# Finding a wanted transverse speed of sound among crystals that contain gallium

Target: a transverse speed of sound of 2.47 km/s, within 0.06 km/s, among 10 crystals that contain gallium. Candidates are computed in turn with PBEsol in SIESTA 5.4.2.

The volume per atom of every candidate is known from earlier calculations and listed below.

| candidate | volume per atom (Å³) |
|---|---|
| GaRu (CsCl type) | 13.522 |
| VGaFe2 (Heusler) | 11.368 |
| MgZnGa4O8 (F-43m) | 10.554 |
| Li2AlGaGe2 (R3m) | 17.891 |
| GaP (R-3m) | 20.623 |
| GaInAs2 (P3m1) | 25.966 |
| YGaN2 (P-4m2) | 14.641 |
| LaGa3 (Cu3Au type) | 21.335 |
| AlGa2P3 (I-4m2) | 20.535 |
| Ga2SiS (I-42d) | 21.738 |

Earlier results for crystals that contain gallium show that a larger volume per atom mostly goes with a lower transverse speed of sound, which guides the choice.

GaRu comes first. Its transverse speed of sound is 3.10 km/s.

To come down, the next choice is Li2AlGaGe2, whose volume per atom of 17.891 Å³ is larger. It gives 3.53 km/s.

Against the rule of thumb, Li2AlGaGe2 lands further from the target. The volume per atom alone does not decide the result, and the search continues. To come down, the next choice is GaInAs2, whose volume per atom of 25.966 Å³ is larger. It gives 2.40 km/s.

Since the result falls short of the target, the next candidate is chosen with a smaller volume per atom. This is LaGa3, with a volume per atom of 21.335 Å³, and its calculation yields 2.43 km/s.

The result meets the target of 2.47 km/s, which ends the search with this crystal.